In this example we have 11 crystals that contain copper and want to find one whose maximum zone-centre phonon frequency without LO shift is 381 cm⁻¹, within 9 cm⁻¹. The maximum zone-centre phonon frequency without LO shift is calculated for one candidate at a time, using PET-OMat-S in UPET. Before we start, it helps to look at what earlier calculations tell us. The following table gives the mean nearest-neighbour distance for each candidate.

| candidate | mean nearest-neighbour distance (Å) |
|---|---|
| CuAg (P3m1) | 2.63 |
| CuAg2Sn (Pmn2_1) | 2.86 |
| Mn3Cu2PtSb3 (P3m1) | 2.65 |
| Li2Cu2SnS4 (I-42m) | 2.42 |
| Cu2SnSb (P-6m2) | 2.63 |
| Al3NiCu (P3m1) | 2.44 |
| Mg3Cu3Sb4 (P-43m) | 2.69 |
| Zn2CdCuO4 (P3m1) | 2.02 |
| AlCuPt (Imma) | 2.54 |
| CuAuSn2 (P3m1) | 2.69 |
| ZnCuSeS (P3m1) | 2.33 |

To choose among the candidates, we rely on earlier results for crystals that contain copper. In those, a larger mean nearest-neighbour distance has mostly been accompanied by a lower maximum zone-centre phonon frequency without LO shift.

The first candidate is CuAg2Sn, and the calculation gives a maximum zone-centre phonon frequency without LO shift of 160 cm⁻¹. To bring the value up toward the target, we pick a crystal with a smaller mean nearest-neighbour distance, namely Li2Cu2SnS4 with 2.42 Å. It yields 413 cm⁻¹. Estimate by straight line: mean nearest-neighbour distance ≈ 2.48 Å. Next Al3NiCu (2.44 Å): 373 cm⁻¹. This crystal therefore meets the target of 381 cm⁻¹ within the tolerance, and the search stops after three runs.